In this example we had 12 chlorine-doped crystals and wanted to find one with a change in volume per atom of 1.4 %, within 0.3 %. We calculated the change in volume per atom with r2SCAN in the unnamed code, one candidate at a time.

We began by looking up the distance to the site's neighbours of each candidate, which earlier calculations had already provided. These values are collected here.

| candidate | crystal structure | defect | mean distance to neighbours (Å) |
|---|---|---|---|
| Sn3PbTe4 | Cmmm | Cl-doped, cell of 32 atoms | 3.23 |
| Mg2BiAsO6 | Cmcm | Cl-doped, cell of 40 atoms | 2.61 |
| WC | Immm | Cl-doped, −1.5% biaxial strain in the (110) plane, cell of 32 atoms | 2.49 |
| FeSbO4 | Cmmm | Cl-doped, cell of 24 atoms | 2.39 |
| CdAg2SiS4 | Pmn2_1 | Cl-doped, cell of 32 atoms | 2.13 |
| Cd3TeSe2 | Cmc2_1 | Cl-doped, cell of 36 atoms | 2.83 |
| Mg2InCuS4 | I-42m | Cl-doped, cell of 32 atoms | 2.69 |
| NbS | NiAs type | Cl-doped, cell of 36 atoms | 2.73 |
| PbSe | rock salt | Cl-doped, cell of 32 atoms | 3.19 |
| HfWN2 | P-6m2 | Cl-doped, cell of 36 atoms | 2.37 |
| MoN | P6_3mc | Cl-doped, cell of 32 atoms | 2.42 |
| TiV3O8 | Cmmm | Cl-doped, cell of 24 atoms | 2.40 |

Our choice was guided by earlier results for chlorine-doped crystals. In those, a larger distance to the site's neighbours had mostly come with a smaller change in volume per atom.

The first candidate was Cl-doped HfWN2, and its change in volume per atom came out as 2.3 %. Since the value was too high, the next candidate needed a larger distance to the site's neighbours. We took Cl-doped WC (2.49 Å), which gave 3.7 %. With Cl-doped WC the value went the wrong way, even though the rule of thumb said otherwise. The distance to the site's neighbours was clearly not the only factor. We kept searching. Since the value was too high, the next candidate needed a larger distance to the site's neighbours. We took Cl-doped Cd3TeSe2 (2.83 Å), which gave 1.2 %. This crystal met the target of 1.4 % within the tolerance, so we stopped.